Screening of hafnium-doped crystals that contain oxygen for a target change in volume per atom

Which of 10 hafnium-doped crystals that contain oxygen has a change in volume per atom of -2.64 %, within 0.09 %, is examined here with SevenNet-0+D3(BJ) in SevenNet, the change in volume per atom being calculated for one candidate at a time.

The following table lists the candidates together with their distance to the site's neighbours, taken from earlier calculations.

| candidate | crystal structure | defect | mean distance to neighbours (Å) |
|---|---|---|---|
| YAsO4 | I4_1/a | Hf-doped, cell of 24 atoms | 2.2403 |
| LiTaO3 | R3c | Hf-doped, cell of 40 atoms | 2.0717 |
| LuTa2InO8 | P2 | Hf-doped, cell of 48 atoms | 2.1064 |
| K2TaNbO6 | R3m | Hf-doped, cell of 40 atoms | 2.0823 |
| NaScSe2O6 | Pnma | Hf-doped, cell of 40 atoms | 2.0791 |
| Sc2TaNbO8 | P2 | Hf-doped, cell of 24 atoms | 2.0902 |
| BaTiO3 | R3m | Hf-doped, cell of 35 atoms | 2.0427 |
| YScTa2O8 | P2 | Hf-doped, cell of 48 atoms | 2.1126 |
| Li2TaNbO6 | R3 | Hf-doped, cell of 40 atoms | 2.0743 |
| Y2AlGaO6 | R3 | Hf-doped, cell of 40 atoms | 2.1220 |

Among hafnium-doped crystals that contain oxygen, a larger distance to the site's neighbours has been found in earlier results to go mostly with a smaller change in volume per atom, and the selection was guided accordingly.

1. The first crystal examined is Hf-doped YScTa2O8, and its change in volume per atom is -0.11 %.
2. To lower the result, a crystal with a larger distance to the site's neighbours is selected: Hf-doped YAsO4 (2.2403 Å). Its calculation yields -2.67 %.

The target of -2.64 % is reached within the tolerance, and the search was completed after two runs with this crystal.